Which of 10 crystals that contain tellurium has a longitudinal speed of sound of 5.85 km/s, within a tolerance of 0.07 km/s? To answer this, the longitudinal speed of sound of individual candidates is calculated in turn with HSE06 in VASP. Values of the volume per atom, obtained in earlier calculations, are available for all candidates and are given below.

\begin{tabular}{lrr}
\hline
candidate & structure & volume per atom (Å³) \\
\hline
Mg4Te3S & Cm & 30.5 \\
AlCdAgHgTe4 & I-4 & 33.0 \\
MgCdTe2 & P-4m2 & 34.5 \\
Cd4TeSeS2 & I-4 & 28.6 \\
GaBiTeO6 & P312 & 12.8 \\
MgTe & wurtzite & 33.7 \\
AlAgTe2 & P-4m2 & 30.8 \\
Mg4TeS3 & Cm & 25.1 \\
Al2CuAgTe4 & I-4 & 29.1 \\
Mg2TeS & Cm & 27.6 \\
\hline
\end{tabular}

In selecting candidates, use is made of the observation, based on earlier results for crystals that contain tellurium, that a larger volume per atom is mostly associated with a lower longitudinal speed of sound.

1. For MgCdTe2, the first crystal considered, the longitudinal speed of sound comes out as 3.48 km/s.
2. Since the result falls short of the target, the next candidate is chosen with a smaller volume per atom. This is GaBiTeO6, with a volume per atom of 12.8 Å³, and its calculation yields 5.82 km/s.

The deviation from the target lies within the tolerance. This crystal is accordingly the one sought, found after two runs.